For Pb4Se3S (P4/mmm), we look for the strain along [001] under uniaxial stress that gives a mean nearest-neighbour distance of 2.992 Å within 0.007 Å. The mean nearest-neighbour distance is calculated with PBEsol, using VASP. Runs can be done at -4.5, -3, -1.5 and 0 %, and at no other setting.

Run 1 is at 0 % and gives 3.004 Å. At this point the result is too high. It is known that stretching a crystal usually moves its atoms apart. Applying this, the next setting is -1.5 %, and the run gives 2.969 Å. The search ends without a match. The target of 2.992 Å lies between the results for the neighbouring settings -1.5 % and 0 %, but neither result is within the tolerance. The closer of the two is 0 %, with 3.004 Å. A straight line between the two results reaches the target at about -0.5 %.